In this exercise we ask at which pressure the Fermi velocity of CuPd (CsCl type) reaches 3.80 ×10⁵ m/s, within 0.01 ×10⁵ m/s. We answer it with PBEsol calculations in GPAW. Only the settings 0, 5, 10 and 20 GPa are open to us, so we work with these.

Our first try is at 0 GPa, and it comes out at 3.71 ×10⁵ m/s. We began at one end of the range and got a value below the target. The search can only continue in one direction now. Trying 5 GPa gives 3.73 ×10⁵ m/s.

A straight line through the last two runs reaches the target at about 22.5 GPa. The nearest available setting is 20 GPa, and it gives 3.80 ×10⁵ m/s. This is within the tolerance, so the search ends here.